For AlBN2 (Pmc2_1), which strain along [100] under uniaxial stress brings the volume per atom to 7.84 Å³, within 0.01 Å³? We calculate it with LDA, using CP2K. The available runs are at 0, +1, +2 and +3 % only.

The first calculation is at +2 %, and it gives 7.94 Å³.

We are too high at the moment. We know that stretching a crystal usually gives it more volume. That points to 0 %, which gives 7.83 Å³.

That is inside the tolerance. No further runs are needed.

For exactly 7.84 Å³, interpolation gives a setting of about +0.18 %.